**The density of SnGeSiC (R3m) as a function of strain along [0001] under uniaxial stress, and where it hits the target**

The aim is to find the strain along [0001] under uniaxial stress at which SnGeSiC (R3m) has a density of 5.204 g/cm³, to within 0.007 g/cm³. The runs use PBEsol in VASP 6.6.1. Only the settings -2, -1, 0, +1 and +2 % are available, so the search is limited to these values.

The search opens with a run at 0 %, which gives 5.226 g/cm³.

The current value is too high. From physics, stretching a crystal usually lowers its density. That points us to +1 %, and the run gives 5.190 g/cm³. We end the search without a match. The neighbouring settings 0 % and +1 % bracket the target of 5.204 g/cm³, yet both miss the tolerance. +1 % comes closest, giving 5.190 g/cm³, and a linear estimate puts the target at about +0.6 %.